Which of 14 crystals of three elements has a formation energy of -1.706 eV/atom, to within 0.090 eV/atom? To answer this, the formation energy is calculated candidate by candidate with PBE+U, using VASP 6.6.1. To guide the search, we use the mean atomic mass, which is known for each candidate and is shown below.

| candidate | structure | mean atomic mass (u) |
|---|---|---|
| K3VO3 | P2_13 | 30.89 |
| Sr3Ni2O5 | Cm | 46.02 |
| Li6Cr2O7 | P2_1/c | 17.18 |
| Mn2Ru2O7 | Fd-3m | 38.55 |
| Ba2Eu3Ge7 | P-62m | 103.25 |
| LiCo11O17 | R3m | 31.97 |
| Gd2Zn3Ir | P6_3/mmc | 117.14 |
| BaMn2O4 | Cmcm | 44.46 |
| Mn2TeO4 | P2_1/c | 43.07 |
| Cs3V2F9 | P6_3/mmc | 47.97 |
| Gd12Co6Sn | Im-3 | 124.17 |
| Li3FeO3 | Pnma | 17.81 |
| GdGa2Fe4 | Pnnm | 74.30 |
| CoSiO3 | R-3 | 27.00 |

For crystals of three elements, earlier results indicate that a higher mean atomic mass mostly comes with a higher formation energy, so the next candidate is picked accordingly. For Li6Cr2O7, with which the search opens, the result is -2.197 eV/atom. The result is below the target, so we continue with Mn2Ru2O7, a candidate with a higher mean atomic mass (38.55 u), and obtain -1.647 eV/atom. The crystal therefore matches the target within the tolerance and is the one the search was looking for.